Which of the 11 crystals of space group Pm that contain chlorine reaches a band gap of 3.79 eV, within 0.07 eV? We answer this by calculating candidates one at a time with PBEsol in VASP. Earlier calculations already give the formation energy for every candidate. These values are collected here.

| candidate | formation energy (eV/atom) |
|---|---|
| Ba2C2S2IN2Cl | -1.0170 |
| Cs2Mg2I3BrCl2 | -1.7046 |
| Sc2Br3Cl3 | -1.9670 |
| LaBrCl2 | -2.3970 |
| Ga4As2BrCl | -0.2688 |
| Rb4ZnHgCl8 | -1.5610 |
| Cs4Pb4Br11Cl | -1.4369 |
| BaSnC2S2N2Cl2 | -0.6572 |
| La2BrCl5 | -2.4461 |
| Ca2BrCl3 | -2.3755 |
| Cs4ZnHgCl8 | -1.6045 |

We let earlier results guide the search. For crystals of space group Pm that contain chlorine, those with a higher formation energy have mostly shown a smaller band gap. The first candidate is Cs4ZnHgCl8, and its band gap comes out as 3.11 eV. Too low. We therefore moved to a lower formation energy and took Sc2Br3Cl3, with -1.9670 eV/atom. It yields 2.33 eV. Against the rule of thumb, Sc2Br3Cl3 takes us further from the target. Clearly the formation energy is not the only factor. Since the value is too low, we picked La2BrCl5, which has a lower formation energy of -2.4461 eV/atom. The result is 3.78 eV. This is within the tolerance, so this crystal is the one sought.